Among 10 films that contain nickel, the one sought has a density of states near the Fermi level of 0.385 states/eV per atom, allowing 0.040 states/eV per atom. Its density of states near the Fermi level is obtained candidate by candidate with PBE in CP2K.

The table lists the mean nearest-neighbour distance for each candidate, known from earlier calculations.

| candidate | crystal structure | film | mean nearest-neighbour distance (Å) |
|---|---|---|---|
| NiPdGe2(100) | Pmn2_1 | 5.3 Å | 2.40 |
| Ni4PtSi5(001) | – | 11 Å, Pt at the surface | 2.37 |
| BaNi2As2(110) | C2/m | 11.8 Å | 2.50 |
| NiSiGe(110) | half-Heusler | 3.9 Å | 2.35 |
| NiPtRu2(110) | P4mm | 5.7 Å | 2.57 |
| Ni3B2P(001) | – | 9 Å, P at the surface | 2.01 |
| Ni3Pt2Si4(111) | – | 9 Å, Pt at the surface | 2.28 |
| NiPdGe(001) | P4/nmm | 12.4 Å | 2.46 |
| NiPtSi2(110) | P4mm | 9.2 Å | 2.37 |
| NiCuRu2(100) | – | 8 Å, Cu at the surface | 2.52 |

Earlier results for films that contain nickel show that those with a larger mean nearest-neighbour distance mostly have a higher density of states near the Fermi level. This guides the choice among the candidates.

The first candidate is NiPdGe2(100), with a density of states near the Fermi level of 0.452 states/eV per atom. Too high a value calls for a smaller mean nearest-neighbour distance. The candidate Ni4PtSi5(001), with 2.37 Å, is calculated next and gives 0.406 states/eV per atom. This crystal matches the target of 0.385 states/eV per atom and is the one that was looked for. The search ends after two runs.